The aim here is to find which of 15 crystals that contain selenium has an effective electron mass of 1.583 mₑ within 0.050 mₑ, calculating the effective electron mass with rev-vdW-DF2 in VASP 6.6.1 for one candidate at a time. Known from earlier work, the minimum direct gap of each candidate appears in the table below.

| candidate | structure | minimum direct gap (eV) |
|---|---|---|
| GaSeBr7 | Pc | 2.1 |
| SeO2 | Aea2 | 1.8 |
| Ge5Sn3TeSe7 | Pm | 0.6 |
| MoSeS | P-6m2 | 0.8 |
| Ga2TeSe | P6_3mc | 0.3 |
| PtSn2Se5S | Cm | 0.8 |
| ZnGeSeS | P-6m2 | 0.5 |
| Ge4SeS3 | Pm | 1.2 |
| Zn2TeSe | R3m | 0.4 |
| ZrSn3Se5S3 | P3m1 | 0.8 |
| AlSe | P-6m2 | 1.9 |
| HfSn4Se10 | P-3m1 | 0.8 |
| Sn2Se3S | Pc | 0.7 |
| Ga3InSe4 | P3m1 | 0.4 |
| PtSnSe2S2 | P2/m | 0.5 |

Among crystals that contain selenium, a larger minimum direct gap has mostly gone along with a larger effective electron mass in earlier results, which served as a guide in this search. Ge4SeS3 is taken first, and its effective electron mass comes to 0.264 mₑ. Since the result lies below the target, the next candidate has a larger minimum direct gap. It is AlSe, at 1.9 eV, and it gives 0.726 mₑ. Being too low, the result leads to GaSeBr7, a candidate with a larger minimum direct gap of 2.1 eV. Its calculation gives 1.589 mₑ. That matches 1.583 mₑ within the tolerance, so this crystal is the one being looked for.